The question is at which shear strain between [1-100] and [0001] the mean nearest-neighbour distance of ScGe2SbTe5 (P3m1) comes to 2.942 Å, within 0.001 Å. It was answered by calculations with rVV10 using the unnamed code. Runs are restricted to the settings 0, +1.5, +3 and +4.5 %.

A first run was made at 0 % and gave 2.963 Å. Since the first run, at the outermost setting, gave too high a value, only one direction was left open. Accordingly, +1.5 % was examined next, and 2.950 Å was obtained. A straight line through the last two runs reaches the target at about +2.4 %. The nearest available setting, +3 %, gave 2.942 Å. This result is within the tolerance, so the search was concluded.